**Screening crystals of two elements for a target density**

The task is to identify which of 10 crystals of two elements has a density of 3.7 g/cm³, within 0.2 g/cm³. The density is calculated with PBE in VASP 6.6.1, one candidate at a time.

The candidates are listed below together with their mean atomic mass, which is known beforehand.

| candidate | structure | mean atomic mass (u) |
|---|---|---|
| NbI7 | Im-3m | 122.7 |
| TeF | rock salt | 73.3 |
| GaO5 | P-3m1 | 25.0 |
| MgS | Pa-3 | 28.2 |
| ZnS3 | P-42_1m | 40.4 |
| B5As2 | R-3m | 29.1 |
| Zn3O2 | R-3m | 45.6 |
| BeAu3 | Cu3Au type | 150.0 |
| TiIn4 | I4/mmm | 101.4 |
| Nb2Cu | P6/mmm | 83.1 |

Earlier results for crystals of two elements show that those with a higher mean atomic mass mostly have a higher density. This guides the choice of candidates. The search begins with MgS, which gives 2.2 g/cm³. As the result falls short of the target, the next candidate should have a higher mean atomic mass. Zn3O2, at 45.6 u, is chosen and yields 6.6 g/cm³. According to a linear estimate based on the last two results, the target corresponds to a mean atomic mass of about 34.1 u. B5As2, at 29.1 u, is the closest candidate remaining and gives 3.8 g/cm³. It is thus the crystal that was sought, and the search ends here.